### The change in volume per atom of point defects in crystals that contain molybdenum: a targeted search

The question addressed here is which of 8 point defects in crystals that contain molybdenum has a change in volume per atom of -1.16 %, within 0.04 %. The change in volume per atom is calculated with r2SCAN+D3(BJ) in VASP 6.6.1, one candidate at a time.

Values of the distance to the site's neighbours, known from earlier calculations, are tabulated below for all candidates.

| candidate | crystal structure | defect | mean distance to neighbours (Å) |
|---|---|---|---|
| TaMoSeS3 | P3m1 | I-doped, cell of 24 atoms | 2.8336 |
| NbMoTeSe3 | P3m1 | Cl-doped, cell of 24 atoms | 2.5236 |
| W3MoSe4S4 | Pm | P-doped, cell of 24 atoms | 2.4037 |
| Mo4TeSe5S2 | P3m1 | Cl-doped, cell of 36 atoms | 2.5347 |
| MoS2 | P6_3/mmc | V-doped, cell of 24 atoms | 2.3460 |
| Mo4TeSe3S4 | Pm | 12.5% Nb | 2.4716 |
| NbMo3Se8 | P-6m2 | P-doped, cell of 36 atoms | 2.3983 |
| W2Mo2Te3S5 | P3m1 | As-doped, cell of 36 atoms | 2.5581 |

For point defects in crystals that contain molybdenum, earlier results indicate that the change in volume per atom is mostly larger where the distance to the site's neighbours is larger. The choice of the next candidate follows this. A first calculation for P-doped W3MoSe4S4 yields -0.57 %. The result lies above the target. Moving to a smaller distance to the site's neighbours, the next candidate is V-doped MoS2, at 2.3460 Å, and it gives -1.18 %. The target is reached with V-doped MoS2, whose calculated value is -1.18 %, after two runs.